Density of Li2LaIn (Heusler) as a function of pressure

At which pressure does the density of Li2LaIn (Heusler) come to 4.911 g/cm³, within 0.010 g/cm³? Calculations with PBE in SIESTA are used to answer this. Results can be obtained for 0, 0.5, 1 and 2 GPa, and for no setting in between or beyond.

The initial run is at 2 GPa. It gives 5.102 g/cm³.

The next run uses 1 GPa and gives 4.979 g/cm³. It was chosen because the value so far is too high and pressure raises the density.

The linear estimate from the last two runs is about 0.45 GPa. The closest setting that can be run is 0.5 GPa, and it gives 4.916 g/cm³.

This is within the tolerance, and the search ends here.

Runs described in this section are collected below in the order they were carried out.

| pressure (GPa) | density (g/cm³) |
|---|---|
| 2 | 5.102 |
| 1 | 4.979 |
| 0.5 | 4.916 |